Tuning the distance to the site's neighbours of Ru (hcp) by share of Ru replaced by Co

The distance to the site's neighbours of Ru (hcp) is to be brought to 2.686 Å, within 0.002 Å, by choosing the share of Ru replaced by Co. The calculations use SevenNet 0.13.0 with SevenNet-l3i5. Calculations can be done at 0, 2.78, 4.17 and 6.25 % and at no other setting.

The search begins at 4.17 %, with a result of 2.677 Å. With the value too low and the direction unknown after one run, the next run is at 6.25 %. It yields 2.671 Å. A straight line through the two latest results crosses the target near 1.1 %. The closest available setting is 0 %, and it yields 2.702 Å. A linear estimate from the last two runs puts the target at about 3.2 %. The nearest available setting, 2.78 %, gives 2.685 Å. The result lies close enough to 2.686 Å, so the search stops after four runs.